The aim of this part of the work was to locate the strain along [0001] under uniaxial stress for which the minimum direct gap of MgCd5S6 (P31m) equals 1.870 eV within a tolerance of 0.006 eV. The calculations were carried out with r2SCAN in GPAW. Since runs are possible only at 0, +1, +2 and +3 %, the answer is restricted to these values.

The search started from 0 %, which gives a value of 1.949 eV. With the first run at the edge of the range giving too high a value, the search could continue in one direction only, and the run at +1 % then gave 1.911 eV. From a linear estimate through the previous two runs, the target should lie at about +2.1 %. The closest setting that can be used is +2 %, and it gives 1.869 eV. The result is thus within the tolerance, and the search concluded after three runs in total.

All calculations referred to in the preceding paragraphs are gathered in the table below, listed chronologically.

```
strain (%)  minimum direct gap (eV)
0                             1.949
1                             1.911
2                             1.869
```